A net spin moment per atom of 0.960 μB, within 0.050 μB, was sought among 9 films that contain nickel by calculating one candidate at a time with vdW-DF-cx in SIESTA. Prior to these calculations, the structures were relaxed with PBE.

For each candidate, the density of states near the Fermi level is known from previous calculations and is shown in the table below.

| candidate | crystal structure | film | DOS within 0.2 eV of the Fermi level (states/eV per atom) |
|---|---|---|---|
| Fe3Ni2(001) | Immm | 13.3 Å | 0.9 |
| FeNi3(111) | Cu3Au type | 4.1 Å | 1.2 |
| Ni3Pt2(001) | C2/m | 4.2 Å | 1.9 |
| CoNiPt(001) | P2/m | 19.2 Å | 1.3 |
| FeNi(11-20) | WC type | 8.8 Å | 1.0 |
| NiPt(11-20) | WC type | 8.2 Å | 1.7 |
| Ni2Pd(11-20) | P-3m1 | 6.6 Å | 1.9 |
| NiPd(001) | Pmmn | 21.6 Å | 1.7 |
| NiO(001) | rock salt | 6.3 Å | 1.0 |

For films that contain nickel, earlier results indicate that the net spin moment per atom is mostly smaller where the density of states near the Fermi level is higher. This was taken into account when the candidates were chosen.

1. A value of 1.725 μB was obtained for the first candidate, FeNi(11-20).
2. A crystal with a higher density of states near the Fermi level was needed after this high value, and NiPt(11-20), at 1.7 states/eV per atom, was calculated, giving 0.558 μB.
3. Too low a result led to the choice of a crystal with a lower density of states near the Fermi level, namely CoNiPt(001) (1.3 states/eV per atom), which yielded 0.971 μB.

With this, the sought crystal was found after three runs in total.